There are 11 films that contain titanium to choose from. We want one whose ionisation energy is 7.812 eV, to within 0.100 eV. The ionisation energy is calculated for each candidate in turn, with Quantum ESPRESSO 7.5 at the LDA level. We already have mean nearest-neighbour distances for all candidates from earlier calculations. They are listed below.

| candidate | crystal structure | film | mean nearest-neighbour distance (Å) |
|---|---|---|---|
| HfTiO4(010) | Pc | 9.8 Å | 1.883 |
| Sr2HfTiO6(100) | I4/m | 11.1 Å | 2.026 |
| Sc2TiSiO7(010) | Cm | 8.6 Å | 1.758 |
| Ti3S2O4(001) | – | 9 Å, S at the surface | 1.911 |
| TiO2(110) | P4_2/mnm | 6.4 Å | 1.835 |
| SrTiO3(100) | I4/mcm | 8.2 Å | 1.974 |
| ZrTiO4(010) | Pc | 9.8 Å | 1.881 |
| Hf3Ti2O10(100) | – | 9 Å, Ti at the surface | 1.964 |
| TiClF(11-20) | P6_3/mmc | 8.1 Å | 2.130 |
| Ti3O5(001) | Cmcm | 4.9 Å | 1.839 |
| TiSiO4(010) | Cmmm | 6.2 Å | 1.769 |

The choice is guided by earlier results for films that contain titanium. They show that a larger mean nearest-neighbour distance mostly comes with a lower ionisation energy.

First up is Hf3Ti2O10(100), with an ionisation energy of 6.127 eV. The value falls short. TiO2(110) has a smaller mean nearest-neighbour distance, namely 1.835 Å. We calculate it and get 7.817 eV. The result is close enough to the target. So this crystal is the one we wanted.